## Search over pressure for a chosen lattice parameter c of RbGaCuAs2 (P-4m2)

The target was a lattice parameter c of 8.269 Å for RbGaCuAs2 (P-4m2), within 0.010 Å, reached by varying the pressure. The calculations used PET-MAD-S 1.6 in UPET. Runs were possible only at 0, 2, 4, 6 and 8 GPa.

The first run, at 0 GPa, gave 8.536 Å.

The value so far was too high. Since pressure usually shortens the lattice parameters, the next run used 2 GPa, which gave 8.453 Å.

The last two results, joined by a straight line, pointed to about 6.4 GPa. The nearest setting was 6 GPa, which gave 8.327 Å.

A straight line through the last two runs reached the target at about 7.8 GPa. The nearest available setting, 8 GPa, gave 8.271 Å.

That met the target of 8.269 Å within the tolerance, which closed the search.